Which of the crystals that contain indium has the wanted Young's modulus?

We search 14 crystals that contain indium for a Young's modulus of 41 GPa, within 10 GPa, calculating one candidate at a time with PET-OMat-S in UPET.

We already know the mean nearest-neighbour distance of each candidate from previous calculations. The values are as follows.

| candidate | mean nearest-neighbour distance (Å) |
|---|---|
| InAlN2 (P4/mmm) | 2.220 |
| GaInPt (half-Heusler) | 2.717 |
| Li4InAgSn2 (R-3m) | 2.834 |
| AlGaIn3As4P (Cm) | 2.519 |
| InFe2Rh3 (P-3m1) | 2.604 |
| AlGaIn2P4 (P3m1) | 2.449 |
| Sc6Al4GaInN12 (P-1) | 2.126 |
| AlGaIn2Se3S3 (P1) | 2.476 |
| Ga4InAs5 (R3m) | 2.505 |
| AlGa3In2Sb6 (Cm) | 2.723 |
| Y6ScInN8 (C2/m) | 2.391 |
| Al2In3Sb4N (R3m) | 2.588 |
| In2NiAgAu (P3m1) | 2.706 |
| Ga3InN4 (P4/mmm) | 2.101 |

The choice follows a trend seen in earlier results for crystals that contain indium. Those with a larger mean nearest-neighbour distance mostly have a lower Young's modulus.

Our first choice, InAlN2, yields 299 GPa. Since the value lies above the target, we move to a larger mean nearest-neighbour distance and take AlGa3In2Sb6, at 2.723 Å. It yields 58 GPa. Too high. A larger mean nearest-neighbour distance should help, so we try Li4InAgSn2 (2.834 Å) and get 36 GPa. So this is the crystal we want. The search takes three runs in total.